Task: among 12 crystals that contain tungsten, find one with a Fermi velocity of 6.1 ×10⁵ m/s to within 0.1 ×10⁵ m/s. Candidates are calculated one after another with WC in FLEUR. The crystal structures were relaxed beforehand with r2SCAN.

The candidates with their known mean atomic mass:

| candidate | mean atomic mass (u) |
|---|---|
| NbW (R-3m) | 138.37 |
| NbW (Cmme) | 138.37 |
| Ti2AlW (P4/mmm) | 76.64 |
| Ti2NiW (P4/mmm) | 84.57 |
| TaWC2 (Pmm2) | 97.20 |
| TiCuIrW (P4mm) | 121.87 |
| VW3 (Cmmm) | 150.62 |
| Ti2CuW (P4/mmm) | 85.78 |
| WMo (R-3m) | 139.90 |
| TiWSiC (R3m) | 67.95 |
| Nb2W (I4/mmm) | 123.22 |
| TaVW2 (Pmmm) | 149.89 |

Among crystals that contain tungsten, a higher mean atomic mass mostly goes with a higher Fermi velocity in earlier results. We use that to guide the choice.

We started with Ti2CuW. Its Fermi velocity comes out at 3.3 ×10⁵ m/s. Below target. Next is TaVW2, with a higher mean atomic mass (149.89 u). Result: 5.0 ×10⁵ m/s. Too low, so we chose VW3, with a higher mean atomic mass of 150.62 u. It gives 6.1 ×10⁵ m/s. That settles it: this is the crystal we were looking for.